Calculations with LDA in VASP 6.6.1 were used to find the biaxial strain in the (111) plane that brings the density of InPt3 (Cu3Au type) to 18.22 g/cm³ within 0.03 g/cm³. Calculations are available only at -1.6, -0.8, 0, +0.8 and +1.6 %.

The initial calculation at 0 % yields 18.54 g/cm³. Because stretching a crystal usually lowers its density and the present value is too high, setting +0.8 % was taken next. It gave 18.39 g/cm³. From a straight line through the previous two runs, the target is expected at about +1.71 %. The next run was therefore made at +1.6 % and gives 18.24 g/cm³. This value lies within the tolerance of the target, and the search stops here.

Table of all runs, in order of execution:

| strain (%) | density (g/cm³) |
|---|---|
| 0 | 18.54 |
| 0.8 | 18.39 |
| 1.6 | 18.24 |